### Picking out one of the crystals that contain tin by its band gap

So here's the problem: of 11 crystals that contain tin, which one has a band gap of 5.2 eV, to within 0.1 eV? We'll compute the band gap one candidate at a time, with PBE0@PBE in GPAW 26.7.0. Before these calculations, the crystal structures had already been relaxed with PBEsol.

The table gives the mean atomic mass for each candidate, which we have already.

| candidate | structure | mean atomic mass (u) |
|---|---|---|
| KLaSn2O6 | P4/mmm | 51.14 |
| HfSi2SnO8 | Immm | 40.11 |
| BaAl2SnO6 | I-42m | 40.60 |
| Sn2OF2 | P4_2/nmc | 58.28 |
| MgSnB2O6 | R-3 | 26.06 |
| ZrGe2SnO6 | Pm | 45.12 |
| Ca2ZrSnO6 | Fm-3m | 38.61 |
| GeSn3O8 | I-42m | 46.40 |
| GeSnSe2 | Cmc2_1 | 87.32 |
| Rb2SnBr6 | Fm-3m | 85.45 |
| GeSnS4 | I-4 | 53.26 |

For crystals that contain tin, the mean atomic mass and the band gap have mostly moved in opposite directions in earlier results: a higher mean atomic mass, a smaller band gap. That tells us where to look next.

For the first run we take Rb2SnBr6 and get 3.0 eV.

Too low. We go to a lower mean atomic mass and take Sn2OF2, whose mean atomic mass is 58.28 u. That gives 3.5 eV.

The result is below the target, so we pick a crystal with a lower mean atomic mass, namely HfSi2SnO8 at 40.11 u, and get 5.2 eV.

This is close enough to the target of 5.2 eV, so the search can stop with this crystal.